Using GPAW at the TASK level, we calculate the effective electron mass of 8 crystals that contain aluminium one at a time until a value of 0.177 mₑ, within 0.006 mₑ, is found. The geometries used here were obtained from earlier relaxations with HSE06. The candidates are listed below together with their band gap, as obtained in earlier calculations.

| candidate | structure | band gap (eV) |
|---|---|---|
| AlN | rock salt | 6.607 |
| AlAuSe2 | I-42d | 1.300 |
| AlCuSe2 | I-42d | 2.239 |
| AlCuTe2 | Ama2 | 0.846 |
| Ba2TaAlO6 | Fm-3m | 4.715 |
| AlGaCu2Se4 | I-4 | 1.528 |
| AlCd2AgSe4 | I-42m | 2.191 |
| AlCd2AgS4 | I-42m | 2.752 |

The choice of candidates is guided by the observation, from earlier results for crystals that contain aluminium, that a larger band gap tends to coincide with a larger effective electron mass.

For the first candidate, AlAuSe2, the calculated effective electron mass is 0.147 mₑ. Since the result lies below the target, the next candidate should have a larger band gap. The choice is AlCd2AgSe4 (2.191 eV), giving 0.181 mₑ. This crystal thus satisfies the target, and the search ends after two runs in total.